## Determination of the share of Al replaced by Y at which AlCuO2 (R-3m) attains a prescribed lattice parameter a

For AlCuO2 (R-3m), the share of Al replaced by Y is sought at which the lattice parameter a equals 3.0714 Å within a tolerance of 0.0300 Å. The calculations are done with HSE06 in VASP 6.6.1. The settings for which runs can be made are limited to 0, 33.3, 66.7 and 100 %. Values between or beyond these cannot be calculated.

The search begins at 66.7 %, where the result is 3.3014 Å.

This exceeds the target. To learn which way to go, a second run is made at 33.3 %, which gives 3.0653 Å. This result is acceptable within the tolerance, which ends the search.